This record follows a search for the pressure that brings the band gap of Li5Cl2F3 (R-3m) to 5.760 eV, within 0.009 eV. All runs used r2SCAN in VASP 6.6.1. Keep in mind that runs exist for 0, 1.5, 3 and 6 GPa only.

We start at 0 GPa, which gives 5.579 eV.

With the first run at the edge of the range and its value too low, there is just one direction left. We continue with 1.5 GPa and obtain 5.635 eV.

Drawing a straight line through the last two results, we expect the target at about 4.8 GPa. The run at 6 GPa, the nearest setting we can use, gives 5.765 eV.

This meets the target within the tolerance. In total the search took three runs.